**Finding the share of Zr replaced by Ru at which ZrO2 (P2_1/c) reaches the wanted lattice parameter a**

At what share of Zr replaced by Ru does the lattice parameter a of ZrO2 (P2_1/c) come to 5.211 Å, within 0.001 Å? The runs below, done with SevenNet-l3i5 in SevenNet, answer this. I should say that runs are possible at 0, 6.25, 12.5 and 25 % and at nothing in between.

The first setting tried was 12.5 %, and it gave 5.199 Å. That is too low, and from one run alone it isn't clear which way to go, so the second run was at 6.25 %. It gave 5.211 Å. With 5.211 Å at 6.25 %, the target is met. In all, this took two runs.